Which of 13 crystals of three elements has an onset of strong absorption of 6.255 eV within 0.200 eV? Candidates are calculated one after the other with r2SCAN+rVV10 in VASP 6.6.1. Values of minimum direct gap for each candidate, from earlier calculations, are listed below.

```
candidate                  minimum direct gap (eV)
CaAg2S2 (P-3m1)                                1.2
KCdF3 (cubic perovskite)                       5.6
PdGeO3 (C2/m)                                  1.1
Ga2PN (Amm2)                                   0.2
PdGeS3 (C2/m)                                  1.7
Ge3SnO6 (R3)                                   3.6
SiC2N4 (Pn-3m)                                 4.8
SnPb5O8 (P-1)                                  3.0
CsCdF3 (cubic perovskite)                      5.3
Al2PN (Amm2)                                   0.7
In2Ge2O5 (P-3m1)                               0.6
RbCdF3 (cubic perovskite)                      5.6
Lu2Ge2O5 (P-3m1)                               1.0
```

The selection uses a trend from earlier results for crystals of three elements: where the minimum direct gap is larger, the onset of strong absorption is mostly higher. The search starts with Al2PN, which gives 2.710 eV. Since the value is below the target, CsCdF3 is chosen next for its larger minimum direct gap of 5.3 eV. It yields 6.269 eV. The result matches the target, which identifies this crystal as the one sought and ends the search.